The ionisation energy of films with (110) faces: a screening for a target value

Which of 12 films with (110) faces has an ionisation energy of 5.083 eV, within 0.080 eV? Calculations with PBEsol in VASP 6.6.1 are run for one candidate at a time. For each candidate, earlier calculations provide the band gap. They are summarised below.

```
candidate,crystal structure,film,band gap (eV)
Na2Mg2SbAs(110),Pmma,9.0 Å,0.9
InAgS2(110),I-42d,8.2 Å,1.2
Pb3TeSeS(110),I4mm,9.3 Å,0.7
Pb4TeSe2S(110),P4mm,12.3 Å,0.7
ZnSe(110),zinc blende,12.2 Å,1.7
MgSe(110),zinc blende,4.2 Å,3.1
KInS2(110),I-42d,5.1 Å,2.8
Sb2AsS2(110),C2/m,7.3 Å,1.0
MgTe(110),rock salt,8.4 Å,0.9
Cu5Br2Cl3(110),–,"9 Å, Br at the surface",1.1
ZnCl2(110),I-42d,5.8 Å,4.3
HfO2(110),I4_1/amd,8.4 Å,3.9
```

The choice among candidates rests on a trend seen earlier for films with (110) faces. There, a higher ionisation energy mostly accompanies a larger band gap.

MgSe(110) is calculated first. The result is 6.475 eV.

The result is above the target. Moving to a smaller band gap leads to InAgS2(110), whose band gap is 1.2 eV. The calculation gives 5.844 eV.

The target lies below this value. The next crystal should have a smaller band gap, and Pb3TeSeS(110), at 0.7 eV, is chosen. Its result is 4.427 eV.

The result is below the target. Moving to a larger band gap leads to Cu5Br2Cl3(110), whose band gap is 1.1 eV. The calculation gives 5.134 eV.

It meets the target of 5.083 eV within the tolerance. The search ends after four runs.